The question addressed here is which of 10 crystals of space group C2 has a formation energy of -0.80 eV/atom, within 0.05 eV/atom. The formation energy is calculated with PET-OMat-S+D3(BJ) in UPET 0.3.1 for one candidate at a time.

The search can draw on the mean atomic mass, known for every candidate and set out in the table below.

```
candidate    mean atomic mass (u)
Zr3SiGe2N8                  39.93
YSc3Al2N6                   30.15
ScInN2                      46.95
Hf3Si3As8                   87.08
Hf3Si3N8                    52.27
Hf3Si3P8                    61.97
Zr3Ge3N8                    43.12
Mg2Ge2Sb3As                 79.26
Sc3Ga2InN6                  39.43
Al3GaRu2                    58.80
```

Previous results for crystals of space group C2 suggest a common trend: where the mean atomic mass is higher, the formation energy is mostly higher as well, and the search draws on this.

The first crystal calculated is Zr3SiGe2N8, which gives -0.94 eV/atom.

Because the value is below the target, Zr3Ge3N8 is tried next, since its mean atomic mass of 43.12 u is higher. It returns -0.80 eV/atom.

The search therefore ends with this crystal, which matches the target of -0.80 eV/atom after two runs.